Pressure required for a target volume per atom in Ni4GeSn (P-6m2)

The question considered is which pressure brings the volume per atom of Ni4GeSn (P-6m2) to 12.1 Å³, with a tolerance of 0.1 Å³. It is answered by r2SCAN calculations in VASP 6.6.1. Results exist for the settings 0, 2.5, 5 and 7.5 GPa only. Intermediate settings were not computed.

The run at 0 GPa, the first of the series, gives 12.6 Å³. As pressure lowers the volume per atom, and the value obtained so far was too high, the search continued with 5 GPa. The result was 12.3 Å³. A linear estimate from the last two results places the target near 8.3 GPa. The closest setting, 7.5 GPa, gives 12.1 Å³. The result is close enough to 12.1 Å³, so no further runs are needed. The search took three runs.